Among 11 crystals of space group Cm, one was sought with a maximum zone-centre phonon frequency without LO shift of 628.8 cm⁻¹, within 20.0 cm⁻¹. The PET-OMat-S calculations, run in UPET, took one candidate at a time.

The table below shows the bulk modulus for every candidate, taken from earlier calculations.

```
candidate   bulk modulus (GPa)
W4MoSi7Ge3               196.9
Ti2Pt2SeS7                48.0
TaAl2SbO8                173.2
AlGa4InP6                 72.4
CoNi2RuSi8               157.4
AlGa5Sb6                  44.2
NbW2Si5Sn                179.5
Ti2MoSi5Ge               141.3
Ta3NbN4O4                220.6
MgZnCd2S4                 56.3
Ga2In2BiP3                52.3
```

Earlier results for crystals of space group Cm showed that those with a higher bulk modulus mostly had a higher maximum zone-centre phonon frequency without LO shift, and this guided the choice. The calculation for NbW2Si5Sn, the first candidate, gave 392.7 cm⁻¹. Too low, and the search moved to a higher bulk modulus, choosing Ta3NbN4O4 (220.6 GPa), which gave 923.9 cm⁻¹. Joining the last two results with a straight line suggested a bulk modulus near 197.8 GPa. W4MoSi7Ge3, at 196.9 GPa, was the nearest remaining choice and gave 399.3 cm⁻¹. Here the trail went cold. The wanted crystal, going by the results and the rule that had shaped the search, needed a bulk modulus between 196.9 GPa and 220.6 GPa. Every candidate still waiting to be tried fell outside those bounds. Of all the crystals computed, W4MoSi7Ge3's value of 399.3 cm⁻¹ had been the closest.